## Crystals of space group R3 that contain oxygen screened for a target band gap

The goal is a band gap of 1.668 eV, within 0.100 eV, and the candidates are 10 crystals of space group R3 that contain oxygen. Calculations with WC in Quantum ESPRESSO are done for one candidate at a time. Structural relaxation was done in advance with r2SCAN, and these calculations start from the relaxed structures. The following table gives the mean atomic mass of every candidate. These values are known beforehand.

```
candidate,mean atomic mass (u)
Sc3GaO6,30
Y2GaInO6,46
LaFeBi2O6,71
Sc2AlInO6,33
Li2TaBiO6,50
FeRuSb2O6,50
Sc2AlBiO6,42
LaSc2AlO6,35
Sc2AlGaO6,28
Y2GaTlO6,55
```

Among crystals of space group R3 that contain oxygen, a higher mean atomic mass has mostly gone together with a smaller band gap in earlier results, and the search uses this to choose the next candidate.

1. First, Sc2AlGaO6 is calculated, giving 4.319 eV.
2. This is too high, so the next candidate has a higher mean atomic mass: Li2TaBiO6, whose mean atomic mass is 50 u. It gives 1.665 eV.

The result lies within the tolerance, which makes this the crystal the search set out to find.